Let me now determine at which pressure the band gap of LuYAl2O6 (P-3m1) equals 3.75 eV to within 0.02 eV. I calculate it with PBEsol, running FLEUR MaX-R8.1. My calculations are limited to the following settings: 0, 5, 10 and 20 GPa.

My first calculation is at 5 GPa. It gives 3.62 eV. This falls short of the target. To see which way the value moves, I add a run at 0 GPa and get 3.49 eV. A linear estimate based on the last two runs points to about 10.0 GPa. At 10 GPa, the nearest available setting, the result is 3.74 eV. This is close enough to the target of 3.75 eV, and the search ends after three runs.

All the runs I went through are set out below in the order in which they were done.

\begin{tabular}{lr}
\hline
pressure (GPa) & band gap (eV) \\
\hline
5 & 3.62 \\
0 & 3.49 \\
10 & 3.74 \\
\hline
\end{tabular}